## Finding the share of Mo replaced by V at which Mo (bcc) reaches a given mean nearest-neighbour distance

At which share of Mo replaced by V does Mo (bcc) have a mean nearest-neighbour distance of 2.675 Å, within 0.007 Å? The calculations below, done with PET-OMAD-S in UPET 0.3.1, answer this. The available settings for runs are 0, 25, 50, 75 and 100 %, and no others.

At 0 %, the first run gives 2.711 Å.

With the first run at the limit of the range giving a value that was too high, every remaining setting lies on one side of it. Next in line was 25 %, which gave 2.673 Å.

That is within the tolerance of the target, so the search ends here.

Exactly 2.675 Å would correspond to about 23.7 %, by interpolation between the runs.